At which thickness of a film with (110) faces does the band gap of InSb (zinc blende) reach 0.550 eV, within 0.030 eV? We answer this with LDA calculations in PySCF 2.15.1. Only a fixed set of settings can be used. These are 4.6, 9.1, 13.7 and 18.2 Å.

The first setting is 9.1 Å. It gives 0.711 eV. This lies above the target. A second run at 13.7 Å shows the direction. It gives 0.556 eV. That is within the tolerance, so the search stops here.